At which pressure does the density of Ti4Co7Ge6 (Im-3m) reach 8.06 g/cm³, within 0.02 g/cm³? We answer this with PBEsol calculations in VASP 6.6.1. Only the settings 0, 2, 4, 6 and 8 GPa are available, so the search is limited to these values.

The search opens with a run at 6 GPa, which gives 8.23 g/cm³. So far the result is too high. We know that pressure raises the density, so the next run uses 4 GPa. It gives 8.15 g/cm³. The linear estimate from the last two runs puts the target near 1.8 GPa. We run at 2 GPa, the closest setting available, and get 8.07 g/cm³. This is within the tolerance, so the search ends here.

All runs so far are collected in the following table, in chronological order.

```
pressure (GPa)  density (g/cm³)
6                          8.23
4                          8.15
2                          8.07
```